**Which of the crystals of three elements has the wanted band gap**

Task: among 11 crystals of three elements, find one with a band gap of 1.19 eV, within 0.20 eV. The band gap is calculated one candidate at a time with PBE+U in Quantum ESPRESSO. Structures come from an earlier relaxation with PBE.

Candidates with their known mean atomic mass:

```
candidate,mean atomic mass (u)
Li3BiO4 (Pmn2_1),37
MgSiO3 (R32),20
SrCu2O2 (I4_1/amd),49
Mg3Zn2O5 (C2/m),28
Ca2SiO4 (I4/mmm),25
ZnSiO3 (R32),28
Hg2TeSe (R3m),152
Ti3Bi4O12 (I4/mmm),62
Mn2PI (Cm),67
MgZnO2 (P4/mmm),30
HfVO4 (P-4m2),49
```

In earlier results on crystals of three elements, mean atomic masses and band gaps mostly move in opposite directions: a higher mean atomic mass, a smaller band gap. That guides the choice. The first candidate is ZnSiO3. Its band gap comes out as 3.26 eV. The last result is above the target, so the search moves to a higher mean atomic mass. Mn2PI, with 67 u, gives 1.21 eV. This is the crystal that was looked for.